# Locating a target shear modulus among crystals that contain aluminium

The question here is which of 15 crystals that contain aluminium has a shear modulus of 54.45 GPa, within 3.00 GPa. The shear modulus is calculated with MACE-MPA-0 in MACE 0.3.16, one candidate at a time. Earlier calculations provide the volume per atom of each candidate, and we list these values here.

| candidate | volume per atom (Å³) |
|---|---|
| Mn2AlGaGe2 (P4mm) | 14.9 |
| Sc5Al2N7 (R-3m) | 10.6 |
| Ti4AlAsC2 (P-6m2) | 13.5 |
| Al2GaIn4Sb7 (R3m) | 33.4 |
| AlAg3 (Cu3Au type) | 17.2 |
| ScAlCu2O4 (C2/m) | 11.7 |
| NbAlTe2 (P-3m1) | 24.2 |
| Li2LaAl (Heusler) | 21.0 |
| AlIn2N3 (I-4m2) | 14.0 |
| YAlO3 (R-3) | 11.6 |
| Al8CuPtIr2 (C222) | 15.7 |
| Al9AgIrRu (P4mm) | 14.9 |
| Al5Sb2As2P (Cm) | 25.0 |
| La2ScAlO6 (R-3) | 12.2 |
| LaAlPt2Si (P4/nmm) | 19.2 |

In earlier results for crystals that contain aluminium, the volume per atom and the shear modulus mostly move in opposite directions, those with a larger volume per atom having a lower shear modulus. We follow this trend in choosing.

The first candidate is NbAlTe2, and its shear modulus comes out as 25.22 GPa. Being below the target, this points to a smaller volume per atom, so we try LaAlPt2Si at 19.2 Å³. It yields 26.86 GPa. The result is too low. Following the rule of thumb, we pick AlIn2N3, which has a smaller volume per atom of 14.0 Å³, and obtain 60.95 GPa. Since the result is too high, we move to Mn2AlGaGe2, whose volume per atom of 14.9 Å³ is larger. Its result is 52.26 GPa. This is the crystal that was sought, so the search ends here.